This entry determines the pressure at which ScNbO4 (P-4m2) attains a volume per atom of 9.985 Å³, within a tolerance of 0.020 Å³. The calculations use PBEsol and were run in VASP 6.6.1. Calculations can be performed only at the following settings: 0, 3, 6 and 9 GPa.

The first run, at 0 GPa, gives 10.422 Å³.

The value obtained so far is too high. Since pressure lowers the volume per atom, the next run is made at 6 GPa, which gives 10.110 Å³.

A linear estimate from the last two results places the target near 8.4 GPa. The run is therefore made at 9 GPa, the closest setting available, and yields 9.974 Å³.

It agrees with the target of 9.985 Å³ within the tolerance, which concludes the search.